### Matching a desired minimum direct gap within crystals of space group Cm that contain sulfur

This study searches 9 crystals of space group Cm that contain sulfur for a minimum direct gap of 0.89 eV within 0.05 eV. Each candidate is evaluated in turn with HSE06@PBE as implemented in GPAW. The geometries used here were obtained from earlier relaxations with PBE.

Known values of the mean atomic mass for all candidates are summarised as follows.

| candidate | mean atomic mass (u) |
|---|---|
| Zn3Te2S | 80.6 |
| Mg2Hg3Te4S | 119.3 |
| Mg2Zn3Te4S | 78.7 |
| Mg3Zn3Se5S | 58.0 |
| Cd4Se3S | 89.8 |
| Zn3TeSeS | 72.5 |
| Mg2Cd3Te4S | 92.8 |
| BeCdSeS | 58.1 |
| Hf2Pt2SeS7 | 87.5 |

For crystals of space group Cm that contain sulfur, earlier data suggest that the minimum direct gap is mostly smaller where the mean atomic mass is higher, which is used to direct the search.

Mg3Zn3Se5S is calculated first and gives 2.57 eV.

As this exceeds the target, a crystal with a higher mean atomic mass is chosen next: Mg2Hg3Te4S, with 119.3 u, which gives 0.91 eV.

The target is reproduced within the tolerance, and this crystal is accordingly selected.